### Screening crystals that contain gallium for a target maximum zone-centre phonon frequency without LO shift

To find a maximum zone-centre phonon frequency without LO shift of 536.3 cm⁻¹ within 20.0 cm⁻¹ among 15 crystals that contain gallium, candidates are calculated one at a time with SevenNet-0 in SevenNet.

From earlier calculations, the candidates have the following bulk moduli.

| candidate | structure | bulk modulus (GPa) |
|---|---|---|
| GaIn3Sb2As2 | P3m1 | 38.42 |
| LaGaIn | P-6m2 | 47.91 |
| ScTa2GaO8 | Imm2 | 190.23 |
| Ga2In3P5 | R3m | 60.26 |
| Ga2In4As5P | C2 | 47.72 |
| GaIn6P7 | R3m | 57.50 |
| Ga2In5As6P | R3m | 47.82 |
| GaFe2Sb | P2_1 | 124.94 |
| AlGa2SbAs2 | P3m1 | 52.83 |
| MgZnGa4O8 | F-43m | 160.72 |
| Mg3GaN | Pm-3m | 55.64 |
| Al4GaB3As8 | Cm | 76.00 |
| ScGaAu2Se4 | P-3m1 | 52.57 |
| Ga7As2P3N2 | Cm | 66.54 |
| ScGaIn4N6 | P3m1 | 123.98 |

The choice uses the trend found earlier for crystals that contain gallium: a higher bulk modulus mostly comes with a higher maximum zone-centre phonon frequency without LO shift. The first candidate, ScGaIn4N6, gives 619.6 cm⁻¹. This is too high, so a crystal with a lower bulk modulus follows: Al4GaB3As8 (76.00 GPa), which gives 543.5 cm⁻¹. The search therefore ends here, with this crystal as the one sought.